### Finding the shear strain between [100] and [010] that gives Al6Sb3As2P (Cm) the band gap we want

Our task is to find the shear strain between [100] and [010] at which Al6Sb3As2P (Cm) has a band gap of 0.372 eV, within 0.007 eV. We shall do this by running PBEsol calculations in GPAW. Each calculation has to use one of the settings listed here: 0, +0.75, +1.5 and +2.25 %.

The first run, at 0 %, gives 0.415 eV.

Our first run sat at one end of the range of settings, and the value it gave was too high. The only way forward is towards the other end, so we try +0.75 % next and obtain 0.384 eV.

The last step went the right way but not far enough, so we go further, to +1.5 %. This gives 0.351 eV.

Neither +0.75 % nor +1.5 % gives a result within the tolerance, even though the target of 0.372 eV lies between them and they are adjacent settings. The closest result is 0.384 eV, from +0.75 %. If we join the two results with a straight line, the target is reached at about +1.02 %.